This part of the data set looks for a crystal among 12 crystals that contain selenium whose density is 3.61 g/cm³, to within 0.10 g/cm³. Candidates are calculated one after the other with SevenNet-l3i5 in SevenNet 0.13.0.

The known mean atomic masses of the candidates are given in the table that follows.

```
candidate    structure  mean atomic mass (u)
SnPbSeS         P4/mmm                109.24
Zn4HgTe2Se3        R3m                 95.42
Zr2HfTiSe8        Amm2                 86.71
Al3AgAs2Se2      P-4m2                 62.08
ZnSe         NiAs type                 72.18
Mg3ZnSe4            Cm                 56.77
Hg4TeSe3          P3m1                145.86
ZrHf3Se8          Cmmm                104.87
GeBi2Te2Se2      I-4m2                129.10
OsSe2           rutile                116.06
YBiTeSe            R3m                126.11
GaInCu2Se4       I-42m                 78.44
```

Earlier results for crystals that contain selenium show that those with a higher mean atomic mass mostly have a higher density, and this guided the choice of candidates.

The search starts with Hg4TeSe3, whose density comes out at 7.46 g/cm³. That result is too high, so the next candidate is a crystal with a lower mean atomic mass: GaInCu2Se4, whose mean atomic mass is 78.44 u. It gives 5.44 g/cm³. Since the value lies above the target, the search moves to a lower mean atomic mass and takes Al3AgAs2Se2 (62.08 u), which yields 4.19 g/cm³. To bring the value down, the search turns to Mg3ZnSe4, which has a lower mean atomic mass of 56.77 u. Its result is 3.59 g/cm³. This crystal is therefore the one the search was looking for, found after four runs.